**A numerical search through calcium-doped crystals for a wanted change in volume per atom**

The question is which of 9 calcium-doped crystals has a change in volume per atom of 2.559 %, within 0.100 %. I calculate the change in volume per atom for one candidate at a time with SevenNet-l3i5+D3(BJ) in SevenNet 0.13.0.

Known values of the distance to the site's neighbours, from earlier calculations, for each candidate:

| candidate | crystal structure | defect | mean distance to neighbours (Å) |
|---|---|---|---|
| ScAlN2 | P3m1 | Ca-doped, cell of 36 atoms | 2.241 |
| Y3Sc4N7 | C2/m | Ca-doped, cell of 42 atoms | 2.416 |
| SnS2 | CdI2 type | Ca-doped, cell of 27 atoms | 2.746 |
| BaTiO3 | Amm2 | Ca-doped, cell of 40 atoms | 2.802 |
| YGa2InN4 | I-4 | Ca-doped, cell of 32 atoms | 2.292 |
| Sr2LiCoN2 | P4_2/mnm | Ca-doped, cell of 24 atoms | 2.231 |
| Sr2ZrTiO6 | I4/m | Ca-doped, cell of 40 atoms | 2.827 |
| KMgP | Cmme | Ca-doped, −4.5% biaxial strain in the (110) plane, cell of 24 atoms | 3.426 |
| La2YAlO6 | R-3 | Ca-doped, cell of 40 atoms | 2.268 |

For calcium-doped crystals, earlier results show the distance to the site's neighbours and the change in volume per atom mostly moving in opposite directions: a larger distance to the site's neighbours, a smaller change in volume per atom. I choose the candidates with this in mind.

1. My first calculation is for Ca-doped Sr2ZrTiO6. It gives -0.739 %.
2. The value is below the target. I move to Ca-doped Sr2LiCoN2, whose distance to the site's neighbours is smaller (2.231 Å), and obtain 2.530 %.

This crystal is the one I was looking for, so the search ends here.